## Which thickness of a film with (0001) faces gives ZnSnO3 (R-3) the band gap we want?

Calculations with LDA, run in CP2K, are used here to find the thickness of a film with (0001) faces that brings the band gap of ZnSnO3 (R-3) to 2.5 eV within 0.1 eV. Before these calculations, the crystal structures had been relaxed with r2SCAN. The search is confined to 4.7, 9.4, 14 and 18.7 Å, as these are the only settings at which runs can be made.

Starting at 18.7 Å, the calculation gives 1.6 eV.

A shortfall at the very edge of the range tells us where not to look. The search therefore continues on the one remaining side with 9.4 Å, which returns 2.0 eV.

The last step went the right way but not far enough, so the next run goes further, to 4.7 Å. It gives 2.5 eV.

Close enough: the search is complete.

For reference, the following table collects each run from the account above, in the order it was done.

| thickness (Å) | band gap (eV) |
|---|---|
| 18.7 | 1.6 |
| 9.4 | 2.0 |
| 4.7 | 2.5 |